The question is which thickness of a hydrogen-capped film with (110) faces brings the electron affinity of GeSn (zinc blende) to 3.95 eV, within 0.04 eV. Calculations with RPBE in SIESTA answer it. The geometries are PBE-relaxed. The available settings are 4.4, 6.6, 8.8 and 11 Å. No others can be run.

First setting: 4.4 Å. Result: 3.21 eV. The first setting lay at the edge of the range. The resulting value was too low. The search could only continue in one direction. It continued with 6.6 Å. The value there is 3.49 eV. The result moved toward the target but did not reach it. A further step, to 8.8 Å, gives 3.74 eV. The value improved but still misses the target. The search moves on to 11 Å and gets 3.93 eV. This matches the target within the tolerance. The search ends here.